Target: a uniaxial stress of 2.0 GPa for VWS4 (P-6m2), within 0.2 GPa, set by strain along [1-100] under uniaxial stress. Runs use PBE+D3(BJ) in VASP. The choice of setting is restricted to -1, -0.5, +0.5 and +1 %.

The search begins at -1 %, giving -2.1 GPa. So far the value is too low, and more stretching needs more tensile stress. This points to -0.5 %, which gives -1.0 GPa. A linear estimate from the last two runs puts the target near +0.86 %. The closest setting available is +1 %, which gives 2.0 GPa. This meets the target within the tolerance, and no further runs are needed.